Calculations with PBEsol (VASP 6.6.1) were run on one candidate after the other to find which of 11 crystals of space group P3m1 has a transverse speed of sound of 2.425 km/s, with a tolerance of 0.080 km/s.

The table that follows gives the mean atomic mass of each candidate, known in advance.

| candidate | mean atomic mass (u) |
|---|---|
| Mg3CdO4 | 31 |
| Zn4Se3S | 66 |
| Si2Pb | 88 |
| Mg3ZnSiGeO8 | 26 |
| ZnHgSe2 | 106 |
| Ta2NbCN2 | 82 |
| In3NiCu | 93 |
| AlIn5As3P3 | 77 |
| AgGaS2 | 60 |
| NbMo2CN2 | 54 |
| ZnCdSeS | 72 |

Among crystals of space group P3m1, a higher mean atomic mass has mostly gone with a lower transverse speed of sound in earlier results, and the choice of candidates follows this trend. To begin, Mg3CdO4 is taken, giving a transverse speed of sound of 2.992 km/s. Too high. A crystal with a higher mean atomic mass is chosen, NbMo2CN2 (54 u), and gives 4.962 km/s. With NbMo2CN2, the result departs from the target instead of approaching it, so the mean atomic mass cannot be the only factor. As the value is above the target, ZnHgSe2 is chosen next for its higher mean atomic mass of 106 u, and it gives 1.658 km/s. Joining the last two results by a straight line gives an estimated mean atomic mass of about 94 u, and In3NiCu, with 93 u, is the closest candidate left. Its result is 2.207 km/s. The linear estimate based on the last two results is a mean atomic mass of about 88 u. Of the candidates not yet calculated, Si2Pb (88 u) lies nearest and yields 2.391 km/s. This crystal is therefore the one sought, and the search ends here.